The aim was to find which of 11 crystals of four elements has a maximum zone-centre phonon frequency without LO shift of 751.18 cm⁻¹, within 20.00 cm⁻¹. Candidates were calculated one after another using PBEsol in Quantum ESPRESSO.

The following table reports, for each candidate, the mean nearest-neighbour distance obtained in earlier calculations.

| candidate | structure | mean nearest-neighbour distance (Å) |
|---|---|---|
| Cs2YAgCl6 | Fm-3m | 2.8390 |
| TiTa2CN2 | P-6m2 | 2.1906 |
| Na2LiAlH6 | Fm-3m | 1.9289 |
| KY2AgO4 | C2/m | 2.3472 |
| CsTiCuN2 | P-4m2 | 2.2147 |
| Al2Ga3InN6 | P-4m2 | 1.9428 |
| YScInN3 | I4mm | 2.2510 |
| ZrTiSn2O6 | P4/mmm | 2.1374 |
| LaYAl2S6 | R32 | 2.4499 |
| ZnCd3Se2S2 | P3m1 | 2.4896 |
| YBi2O4F | P4/mmm | 2.3521 |

For crystals of four elements, earlier results indicate that the maximum zone-centre phonon frequency without LO shift is mostly lower where the mean nearest-neighbour distance is larger. The choice of candidates follows this trend.

The first calculation, for CsTiCuN2, gave 530.98 cm⁻¹. Since the value was below the target, we chose a crystal with a smaller mean nearest-neighbour distance. The choice was Al2Ga3InN6, at 1.9428 Å, which gave 769.75 cm⁻¹. It is therefore the crystal that was looked for. The search required two runs.